Which biaxial strain in the (0001) plane brings the volume per atom of Lu (hcp) to 29.045 Å³, within 0.050 Å³? Calculations with MACE-MPA-0, done in MACE, settle this. Calculations can be done at 0, +1, +2 and +3 % and at no other setting.

The first run, at +3 %, gives 30.043 Å³. Result so far: too high. From physics, stretching a crystal usually gives it more volume. The search therefore continues with +1 %, which gives 29.409 Å³. From the last two runs, a straight line puts the target at about -0.1 %. At 0 %, the closest setting, the run gives 29.053 Å³. This is close enough. The search stops.